The question was at which pressure the volume per atom of PI5 (P4/nmm) came to 33.5 Å³, within 0.4 Å³. This was answered by rev-vdW-DF2 calculations in Quantum ESPRESSO. Runs were possible only at 0, 2, 4 and 8 GPa.

The series began at 0 GPa, with a result of 39.0 Å³. Since the value was too high and pressure lowers the volume per atom, the setting was moved to 2 GPa. That run gave 35.4 Å³. Since the last step had not gone far enough, the next run went further, to 4 GPa, and gave 33.4 Å³. This result was close enough to the target of 33.5 Å³, within the tolerance, and the search was finished. Between the runs, interpolation gave about 3.90 GPa as the setting for exactly 33.5 Å³.